The question here is at which pressure the lattice parameter a of Lu2ScAlO6 (I4/m) reaches 5.2898 Å, within 0.0080 Å. Calculations with r2SCAN in VASP 6.6.1 answer it. Keep in mind that we can only run the calculations at 0, 4, 8 and 16 GPa, so the answer has to be one of those settings.

A first run at 4 GPa gives 5.3250 Å.
The current result is too high, and pressure usually shortens the lattice parameters. Putting those two together, the next setting to try was 16 GPa. It gave 5.2139 Å.
A linear estimate from the last two runs suggests 7.8 GPa. I ran the nearest available setting, 8 GPa, and got 5.2843 Å.
That is within the tolerance, so the search stops here.